Screening crystals that contain tin by Debye temperature

Among 12 crystals that contain tin, the aim was a Debye temperature of 251.7 K to within 10.0 K. Each candidate was calculated in turn with r2SCAN in the unnamed code. From earlier calculations, the candidates had the following values of mean nearest-neighbour distance:

```
candidate,structure,mean nearest-neighbour distance (Å)
Ge3Sn5,P-43m,2.69
SnN3,R-3m,1.68
KLaSn2O6,P4/mmm,2.18
SnO2,I-42d,1.94
TiMnCo4Sn2,P4/nmm,2.59
BaCaSn2O6,P4/mmm,2.19
Ti4Fe8Sn3C,Pm-3m,2.47
SiSn,zinc blende,2.61
V6AlSn,Pm-3,2.38
Ge2SnN4,I-42d,1.88
WSn2,P6_422,2.90
Sn3PbSeS3,P4/mmm,2.95
```

Among crystals that contain tin, earlier results had shown that the Debye temperature was mostly lower where the mean nearest-neighbour distance was larger. We used this to pick candidates.

The Debye temperature of BaCaSn2O6, the first candidate, was 540.3 K.

The result was above the target, so Sn3PbSeS3 came next, at a larger mean nearest-neighbour distance of 2.95 Å. It gave 258.1 K.

This crystal was the one sought, which ended the search.